# The band gap of Ti2Pt2SiGe (P-4m2) as a function of strain along [100] under uniaxial stress

This brief looks for the strain along [100] under uniaxial stress at which Ti2Pt2SiGe (P-4m2) has a band gap of 0.652 eV, to within 0.010 eV. The calculations use PBEsol and are run with the unnamed plane-wave code. For reference, the available settings are -3.6, -2.4, -1.2 and 0 %, and no others.

The search starts at 0 %, with a result of 0.873 eV. A value above the target at the outermost setting leaves settings on one side only. The next, -1.2 %, yields 0.814 eV. The last two points define a straight line that meets the target at about -4.5 %. At -3.6 %, the closest available setting, the value is 0.659 eV. The value is now close enough to 0.652 eV, and the search ends after three runs.